Calculations with PET-OMAD-S in UPET are used to track down the pressure at which the lattice parameter a of HgPbTe2 (R-3m) comes to 4.31 Å, allowing a margin of 0.01 Å. Because runs can only be performed at 0, 1, 2 and 3 GPa, the question comes down to choosing among these settings.

To begin with, a run at 0 GPa gives 4.39 Å. So far the result is too high. Physics offers a guide here: pressure usually shortens the lattice parameters. Following that hint, the next run uses 1 GPa and yields 4.35 Å. A straight line through the last two runs reaches the target at about 2.0 GPa. The nearest available setting is 2 GPa, which gives 4.33 Å. Fitting a straight line to the last two points puts the target near 3.0 GPa. At 3 GPa, the nearest setting available, the result is 4.31 Å. This result is close enough to the target of 4.31 Å, and the search stops.